**Finding the biaxial strain in the (110) plane that gives LiNi2Sn (Heusler) the right density**

At what biaxial strain in the (110) plane does LiNi2Sn (Heusler) arrive at a density of 7.495 g/cm³, give or take 0.020 g/cm³? The search below answers this with PBE calculations in SIESTA. Runs are available at -2, -1, 0, +1 and +2 % and at no other settings.

Starting at 0 %, the calculation returns 7.332 g/cm³. So far the result is too low. Physics offers a guide here: stretching a crystal usually lowers its density. Following that hint, the next run uses −2 % and yields 7.508 g/cm³. This result is close enough to the target of 7.495 g/cm³, and the search stops. To reach exactly 7.495 g/cm³, interpolation between the runs points to about −1.85 %.